At which strain along [001] under uniaxial stress does the density of WMo3S8 (Imm2) reach 5.71 g/cm³, within 0.01 g/cm³? Calculations with rev-vdW-DF2 in VASP answer this. The data set covers -3, -2, -1 and 0 % and no other settings.

The first run, at 0 %, gives 5.64 g/cm³. Because stretching a crystal usually lowers its density, a value that is too low calls for a move to −1 %. The run with −1 % gives 5.67 g/cm³. Drawing a straight line through the last two results puts the target near −2.3 %. The closest setting we can use is −2 %. The result is 5.70 g/cm³. The target is met within the tolerance. The search ends after three runs.